Which share of B replaced by C gives LuYIr6B4 (P6/mmm) a volume per atom of 13.49 Å³? The tolerance is 0.02 Å³. Runs with PBE in VASP settle this. Each run must use one of the settings 0, 25, 50, 75 and 100 %.

A first calculation at 75 % yields 13.23 Å³. This falls short of the target. A second setting is tried to see the trend. At 25 % the result is 13.41 Å³. A linear estimate from the last two runs puts the target near 3 %. The run is made at 0 %, the closest setting. The result is 13.49 Å³. The result matches the target of 13.49 Å³ within the tolerance. The search stops after three runs.